Calculations with PBEsol in Quantum ESPRESSO are used to determine the share of Fe replaced by Mn at which the density of states near the Fermi level of Fe (bcc) equals 1.070 states/eV per atom, within a tolerance of 0.008 states/eV per atom. Calculations can be carried out only at the following settings: 0, 3.12, 6.25 and 12.5 %.

Starting at 0 %, the value comes out as 0.909 states/eV per atom. An extreme setting was tried first. Its result falls short of the target, which leaves settings on one side only. Next: 6.25 %, with 0.953 states/eV per atom. Since the previous step did not go far enough, the search continues at 12.5 %, with the result 1.069 states/eV per atom. Since this is within the tolerance, the search is complete.

The following table records each of the preceding runs, arranged in the order in which they were made.

```
share replaced (%)	DOS within 0.4 eV of the Fermi level (states/eV per atom)
0	0.909
6.25	0.953
12.5	1.069
```